Which of 12 crystals that contain zirconium has a density of 4.9 g/cm³, within 0.1 g/cm³? We calculated the density one candidate at a time with r2SCAN+D3(BJ) in GPAW.

The candidates and their known mean atomic mass are as follows.

```
candidate   structure  mean atomic mass (u)
ZrSe2        fluorite                    83
ZrHf2TiSe8      P-3m1                    94
ZrTi2S6         P-3m1                    42
ZrMoS4          P-6m2                    53
ZrI4            P-43m                   120
ZrTeS2             Pm                    71
Zr2CS2         I4/mmm                    52
ZrReTe2S2       P-6m2                    99
Zr2TiSe5S          Cm                    73
ZrSnTe4         P-3m1                   120
ZrSe2        P4_2/nmc                    83
ZrPtSe2S2          Pm                    85
```

The choice is guided by earlier results for crystals that contain zirconium, in which a higher mean atomic mass mostly came with a higher density. Starting with ZrSe2 (fluorite), we obtain 5.9 g/cm³. The result exceeds the target, so the next choice was ZrMoS4, with its lower mean atomic mass of 53 u. It gives 4.4 g/cm³. A straight line through the last two results puts the target at a mean atomic mass of about 63 u. Of the remaining candidates, ZrTeS2 (71 u) comes nearest, and it gives 4.9 g/cm³. With this the target of 4.9 g/cm³ is met within the tolerance, and this crystal is the answer.